A target change in volume per atom among point defects in crystals that contain cadmium

The aim of this search is to find which of 13 point defects in crystals that contain cadmium has a change in volume per atom of 1.8 %, within 0.2 %. The change in volume per atom is calculated with PBEsol in GPAW for one candidate at a time. Earlier calculations provide the distance to the site's neighbours of each candidate, and the table below summarises them.

| candidate | crystal structure | defect | mean distance to neighbours (Å) |
|---|---|---|---|
| CdCu2SiSe4 | I-4 | Tl-doped, cell of 32 atoms | 2.79 |
| CdSiP2 | I-42d | 10% Zn | 2.39 |
| Cd3Hg3Te4S2 | Pm | P-doped, cell of 24 atoms | 2.48 |
| ZnCd2Te3 | P3m1 | Hg-doped, cell of 24 atoms | 2.79 |
| Ca2CdHgS4 | P3m1 | 25% P | 2.69 |
| Zn2Cd2SeS3 | P3m1 | Li-doped, cell of 32 atoms | 2.43 |
| Cd3Se2S | P3m1 | 8.33% Br | 2.86 |
| ZnCd2HgS4 | P3m1 | 6.25% As | 2.54 |
| TiCd | P4/nmm | 25% Pb | 3.09 |
| Cd4SiGeO8 | P3m1 | 6.25% F | 1.67 |
| ZnCdTe2 | R3m | In-doped, cell of 28 atoms | 2.91 |
| MgCd4Te4Se | Cm | 8.33% Sb | 2.74 |
| CsCdF3 | cubic perovskite | 25% Al | 1.86 |

Among point defects in crystals that contain cadmium, earlier results show that those with a larger distance to the site's neighbours mostly also have a larger change in volume per atom. This trend guided the choice of candidates. For MgCd4Te4Se with 8.33% Sb, the first candidate, the change in volume per atom is -0.2 %. With the result too low, TiCd with 25% Pb is chosen next for its larger distance to the site's neighbours of 3.09 Å. It gives 5.7 %. A straight line through the last two results puts the target at a distance to the site's neighbours of about 2.86 Å. Of the remaining candidates, Cd3Se2S with 8.33% Br comes nearest, with 2.86 Å, and it gives 1.7 %. Since this lies within the tolerance, the crystal in question is the one sought, and the search stops after three runs.